The share of Nb replaced by W is varied until the Young's modulus of Nb (bcc) lies within 10 GPa of 319 GPa. The Young's modulus is obtained with PET-OMAD-S in UPET. Only the settings 0, 25, 50, 75 and 100 % are available for calculation.

The search starts at 75 %, which gives 262 GPa.

The result is below the target. A second run at 50 % is needed to find the direction. It gives 172 GPa.

Drawing a straight line through the last two runs gives about 91 %. At 100 %, the nearest available setting, the result is 314 GPa.

The target is met within the tolerance. The search ends with this run.